The candidates are 11 crystals that contain tin. The goal is a mean nearest-neighbour distance of 2.1723 Å, within 0.0300 Å. We calculate the mean nearest-neighbour distance of one candidate after another, with PET-OMat-S in UPET. The mean atomic mass of each candidate is already known:

```
candidate,structure,mean atomic mass (u)
Si4Ge6SnPb,C2,73
Si3SnC4,Amm2,31
Ba2TiSnO6,Pmm2,54
Ag2WSnO6,R-3,61
Ti3SnO8,Immm,33
CdRh2Sn,Heusler,109
WSnO5,I4mm,55
Mo3GeSnC3,P3m1,64
InAuSn,half-Heusler,144
Si9Sn,Imm2,37
ZrHfSnO6,P3m1,54
```

We choose by mean atomic mass. For crystals that contain tin, a higher mean atomic mass has mostly gone with a larger mean nearest-neighbour distance.

Start with CdRh2Sn. The result is 2.7988 Å.

The value is too high. A lower mean atomic mass should help, so we try Ba2TiSnO6 (54 u). It gives 2.1557 Å.

This crystal matches the target. The search ends.